We ask what biaxial strain in the (010) plane brings the minimum direct gap of RbHO (P2_1/m) to 3.99 eV, allowing a deviation of 0.01 eV. The answer is sought through calculations with r2SCAN in VASP. Before these calculations were made, the structures had been relaxed with a different method, PBEsol. The search is confined to the settings -0.75, 0, +0.75 and +1.5 %, since these are the only ones at which a run can be made.

The search opens with a run at +0.75 %, which gives 3.94 eV. The value is below the target, and a single run leaves open which way to go. A further run is therefore made at -0.75 %, with the result 4.04 eV. Drawing a straight line through the last two points, one expects the target near 0.00 %. The run at 0 %, the nearest setting to this, yields 3.99 eV. With this value inside the tolerance, the search comes to an end.